On the dependence of the density of GaIn3Sb4 (P3m1) on biaxial strain in the (0001) plane

Calculations with PBEsol, run in VASP, are used to locate the biaxial strain in the (0001) plane at which the density of GaIn3Sb4 (P3m1) comes to 5.53 g/cm³, with a tolerance of 0.02 g/cm³. Calculations are available at 0, +1.5, +3 and +4.5 % and at no other settings.

Starting at 0 % gives a value of 5.65 g/cm³. It is known that stretching a crystal usually lowers its density. Given a value that is too high, the search turns to +1.5 %, where the result is 5.52 g/cm³. Since this falls within the tolerance, the search is complete.